**Search over biaxial strain in the (001) plane for a chosen density of RbAuSe (Cmcm)**

I want to know at which biaxial strain in the (001) plane the density of RbAuSe (Cmcm) reaches 5.859 g/cm³, within 0.020 g/cm³. I answer this with r2SCAN calculations in VASP. The available runs cover 0, +1.5, +3 and +4.5 % and nothing in between.

The first run, at 0 %, gives 6.064 g/cm³. At this point the value was too high, and it is known that stretching a crystal usually lowers its density. Following that, I tried +3 %, which gave 5.846 g/cm³. That is within the tolerance, so I ended the search here after two runs. By interpolation between runs, the value would be exactly 5.859 g/cm³ at about +2.82 %.